The aim here is to find the biaxial strain in the (0001) plane that gives Sc6AsN5 (P31m) a volume per atom of 15.826 Å³, within 0.005 Å³. I ran the calculations with HSE06 in the unnamed plane-wave code. Runs can be done at -0.5, 0, +0.5 and +1 % and at no other setting.

The first run, at 0 %, gave 15.772 Å³. At this point the result was too low. It is known that stretching a crystal usually gives it more volume, and that told me which side to search on. The next setting was +1 %, with a result of 15.828 Å³. Since this lies within the tolerance, no further runs were needed. The search took two runs in total. By interpolating between the runs, I place the exact target of 15.826 Å³ at about +0.964 %.